Among 8 crystals that contain molybdenum, one with a volume per atom of 16.6 Å³, within 0.1 Å³, was sought. Each candidate was calculated in turn with r2SCAN in VASP.

The mean atomic mass of each candidate was already known and is listed below.

| candidate | structure | mean atomic mass (u) |
|---|---|---|
| ReMoO6 | P4mm | 47 |
| AgPtW3Mo3 | Pmmm | 143 |
| Nb2WMo2 | Fmm2 | 112 |
| TaMo3 | Cmmm | 117 |
| WMoSiC | Pmm2 | 80 |
| MoSnTe4 | P2/m | 121 |
| Ba2TiMoO6 | Fm-3m | 51 |
| NbWMoSi6 | Fmm2 | 60 |

The candidates were ordered using earlier results for crystals that contain molybdenum: in those, a higher mean atomic mass mostly meant a larger volume per atom. For ReMoO6, the first candidate, the volume per atom came out as 13.6 Å³. Since the value fell short of the target, NbWMoSi6, with its higher mean atomic mass of 60 u, was taken next, giving 13.8 Å³. Being too low, the result pointed to a higher mean atomic mass. WMoSiC (80 u) was calculated next and gave 12.9 Å³. With WMoSiC, the result moved away from the target despite its mean atomic mass. The rule of thumb did not hold here, and the search went on. Since the value fell short of the target, Nb2WMo2, with its higher mean atomic mass of 112 u, was taken next, giving 16.6 Å³. This one fell within the tolerance and was taken as the result of the search for 16.6 Å³.